Screening crystals that contain titanium for a target elastic constant C33

Which of 12 crystals that contain titanium has an elastic constant C33 of 121 GPa, within 10 GPa? The elastic constant C33 is calculated with SevenNet-0+D3(BJ) in SevenNet, one candidate at a time.

The volume per atom of each candidate is known from earlier calculations:

| candidate | volume per atom (Å³) |
|---|---|
| Zr2HfTiSe8 (I-42m) | 22.7 |
| Lu4Ti3O12 (R-3) | 10.9 |
| ZrTiSe2S2 (P3m1) | 20.9 |
| TiSiO4 (R-3m) | 20.4 |
| CdTiO3 (R3c) | 11.5 |
| LiTi2BiO6 (P4/mmm) | 11.5 |
| Zr2TiVS8 (P-3m1) | 19.4 |
| Sc4Zr2TiO12 (R-3) | 11.6 |
| TiSiO4 (I4_1md) | 9.1 |
| La2TiInO6 (R-3) | 13.3 |
| Ti2N2O (I4/mmm) | 14.1 |
| ZrHfTiGeO8 (I-4) | 10.6 |

Earlier results for crystals that contain titanium show that a larger volume per atom mostly goes with a lower elastic constant C33. This guides the choice among the candidates.

First candidate: TiSiO4 (I4_1md), giving 581 GPa.

The result is too high, so Zr2HfTiSe8 follows, with a larger volume per atom of 22.7 Å³. It yields 122 GPa.

This crystal meets the target 121 GPa within the tolerance and ends the search after two runs.